## Dependence of the elastic constant C44 of Au (fcc) on pressure

The pressure at which Au (fcc) attains an elastic constant C44 of 29 GPa, within 1 GPa, is sought through calculations with PET-OMAD-S in UPET 0.3.1. Values exist only at 0, 1.5, 3, 4.5 and 6 GPa, with no intermediate settings.

Run one, at 6 GPa, gives 36 GPa. The next run uses 3 GPa and gives 29 GPa. It lies on the only remaining side, because the first run, at an extreme setting, was too high. The target of 29 GPa is thus met within the tolerance.